**Finding the strain along [100] under uniaxial stress that gives Mg2As2O7 (C2/m) a target volume per atom**

Calculations with PET-OMat-S in UPET are used to find out at which strain along [100] under uniaxial stress the volume per atom of Mg2As2O7 (C2/m) equals 12.434 Å³, to within 0.010 Å³. No run can be made at settings other than -2, -1, 0, +1 and +2 %.

The search starts at 0 %, where the result is 12.317 Å³. A result that is too low can be corrected with a known relation, namely that stretching a crystal usually gives it more volume. Following it, the search continues at +2 %, which gives 12.436 Å³. This value matches 12.434 Å³ within the tolerance, which ends the search. If the results are interpolated, the setting for exactly 12.434 Å³ comes out at about +1.97 %.